Using SCAN in VASP, we look for the biaxial strain in the (001) plane at which the band gap of Al2AsP (Pmn2_1) equals 1.932 eV to within 0.005 eV. Before the calculations, all structures were relaxed with a different method, PBEsol. Keep in mind that calculations are available only at -0.8, 0, +0.8 and +1.6 %, so the answer has to be one of these settings.

We start at -0.8 % and obtain 2.030 eV. Result of the first run, at an extreme setting: too high. Settings on one side are therefore excluded, and +0.8 % is run next. It gives 1.970 eV. Fitting a straight line to the last two results suggests +1.81 %. Rounding to the nearest available setting, we run +1.6 % and get 1.929 eV. The result lies within the tolerance, and we are done.

The table below lists all runs described above, in the order in which they were made.

\begin{tabular}{lr}
\hline
strain (\%) & band gap (eV) \\
\hline
-0.8 & 2.030 \\
0.8 & 1.970 \\
1.6 & 1.929 \\
\hline
\end{tabular}